There are 10 crystals that contain bismuth to choose from. We want a band gap of 0.62 eV, with a tolerance of 0.10 eV. VASP computes one candidate at a time with r2SCAN. A separate relaxation with PBEsol gave the crystal structures.

Below, each candidate appears with its known mean atomic mass.

```
candidate   structure  mean atomic mass (u)
TaGe2BiO6        Amm2                    63
FeBi2          I4/mcm                   158
TlBi             R-3m                   207
LiZr2BiO6        Pmm2                    49
AlGaBi2O6          R3                    61
LaScTiBiO6         Pm                    54
LiZr2BiSe6       Pmm2                    87
BiSbTe4          C2/m                   140
In2Bi        P6_3/mmc                   146
LaAlBi2O6          R3                    68
```

The choice rests on earlier results for crystals that contain bismuth. There, a higher mean atomic mass mostly comes with a smaller band gap.

LaAlBi2O6 is calculated first. Its band gap is 3.20 eV. This is too high. So a crystal with a higher mean atomic mass comes next. That is FeBi2, with a mean atomic mass of 158 u. It gives 0.00 eV. The last two results define a straight line. It reaches the target at a mean atomic mass of roughly 141 u. The nearest candidate left is BiSbTe4, at 140 u, which gives 0.00 eV. The value falls short of the target. We pick a lower mean atomic mass. LiZr2BiSe6 has 87 u and yields 0.60 eV. This crystal fits. The search is complete after four runs.